## Adjusting the biaxial strain in the (111) plane to reach a set mean nearest-neighbour distance in BaSrTi2O6 (Fm-3m)

At which biaxial strain in the (111) plane does the mean nearest-neighbour distance of BaSrTi2O6 (Fm-3m) come to 2.096 Å, within 0.002 Å? This was determined from PBEsol calculations performed in VASP 6.6.1. Runs are available at -3, -2, -1 and 0 % and at no other settings.

The search started at −2 %, where the value obtained was 2.109 Å. It is known that stretching a crystal usually moves its atoms apart. With the current value too high, the search moved to −3 %, where the result was 2.097 Å. With this value inside the tolerance, the search was concluded.